Finding the strain along [100] under uniaxial stress at which SiGeO4 (Cmmm) reaches a target volume per atom

At which strain along [100] under uniaxial stress does the volume per atom of SiGeO4 (Cmmm) reach 8.832 Å³, within 0.009 Å³? Calculations with rigid-ion Morse in LAMMPS answer this. Calculations can be done at -2, -1, 0, +1 and +2 % and at no other setting.

The search begins at 0 %, with a result of 8.868 Å³. It is known that stretching a crystal usually gives it more volume. With the current value too high, the search continues at −2 %, which yields 8.786 Å³. The last two runs, joined by a straight line, point to about −0.9 %. At −1 %, the nearest setting available, the result is 8.826 Å³. This is within the tolerance, and the search ends.